Target: a volume per atom of 10.881 Å³ for MgSO4 (Cmcm), within 0.010 Å³. Setting varied: biaxial strain in the (001) plane. Method: PET-MAD-S 1.6 in UPET 0.3.1. Values are available at -1.5, -1, -0.5 and 0 %. Other settings have no entries.

The first run, at 0 %, gives 11.018 Å³. So far the result is too high. We know that stretching a crystal usually gives it more volume. This points to -0.5 %, which gives 10.952 Å³. By a straight line through the last two points, the target lies at about -1.04 %. Nearest setting: -1 %. Result: 10.885 Å³. This is close enough to 10.881 Å³. The search is complete.